Target: a mean nearest-neighbour distance of 2.701 Å, within 0.002 Å, for ZnCdHgTe3 (Imm2). Setting varied: biaxial strain in the (001) plane. Method: PBEsol in GPAW 26.7.0. Calculations are available only at -3, -1.5, 0, +1.5 and +3 %.

A first calculation at 0 % returns 2.723 Å. The value so far is too high. Since stretching a crystal usually moves its atoms apart, the next run uses -1.5 %, which gives 2.712 Å. A straight line through the last two runs reaches the target at about -3.0 %. The nearest available setting, -3 %, gives 2.702 Å. The value falls within the tolerance, and no further runs are needed.